# Selection from crystals of three elements by Fermi velocity

Among 11 crystals of three elements, the aim is a Fermi velocity of 3.39 ×10⁵ m/s (tolerance 0.20 ×10⁵ m/s). Candidates are calculated one by one using PBE in Quantum ESPRESSO 7.5. The crystal structures were relaxed beforehand with LDA. Known values of mean atomic mass for the candidates are as follows.

```json
[
  {"candidate": "NiPdSi2", "structure": "P4mm", "mean atomic mass (u)": 55.32},
  {"candidate": "TaNbP2", "structure": "P3m1", "mean atomic mass (u)": 83.95},
  {"candidate": "TiNbN2", "structure": "P3m1", "mean atomic mass (u)": 42.20},
  {"candidate": "CoNiSi2", "structure": "P4mm", "mean atomic mass (u)": 43.45},
  {"candidate": "ZrNbN2", "structure": "P3m1", "mean atomic mass (u)": 53.04},
  {"candidate": "TaNbN2", "structure": "P3m1", "mean atomic mass (u)": 75.47},
  {"candidate": "In2SbP", "structure": "Cm", "mean atomic mass (u)": 95.59},
  {"candidate": "TaWMo", "structure": "Fmm2", "mean atomic mass (u)": 153.58},
  {"candidate": "PdPTe", "structure": "Cm", "mean atomic mass (u)": 88.33},
  {"candidate": "NiIrSi2", "structure": "P4mm", "mean atomic mass (u)": 76.77},
  {"candidate": "HfNbN2", "structure": "P3m1", "mean atomic mass (u)": 74.85}
]
```

Among crystals of three elements, previous calculations indicate that those with a higher mean atomic mass tend to have a higher Fermi velocity. The search uses this trend.

Starting with TaWMo, we obtain a Fermi velocity of 7.90 ×10⁵ m/s. To lower the result, the search moves to a lower mean atomic mass with In2SbP (95.59 u), which gives 8.38 ×10⁵ m/s. The rule of thumb fails for In2SbP, whose result moved away from the target. The mean atomic mass alone does not decide the outcome. Since the value lies above the target, we choose TiNbN2, a crystal with a lower mean atomic mass (42.20 u). It returns 3.03 ×10⁵ m/s. From a straight line through the latest two points, the target corresponds to a mean atomic mass of about 45.79 u. We calculate CoNiSi2 (43.45 u), the closest match, and obtain 3.41 ×10⁵ m/s. This is the crystal sought, and the search ends after four runs.